# Setting the density of SnPb2SeS2 (I4/mmm) by variation of biaxial strain in the (001) plane

The aim is to find the biaxial strain in the (001) plane that brings the density of SnPb2SeS2 (I4/mmm) to 7.354 g/cm³, within a tolerance of 0.010 g/cm³. The calculations are carried out with PBEsol in VASP 6.6.1. It should be recorded that runs were possible at -0.75, 0, +0.75 and +1.5 % and at no other settings.

A first calculation was made at +0.75 %. It gave 7.152 g/cm³.

Since the value so far is too low and stretching a crystal usually lowers its density, the search continued with -0.75 %. This run gave 7.347 g/cm³. The target is thus met within the tolerance, and the search concludes.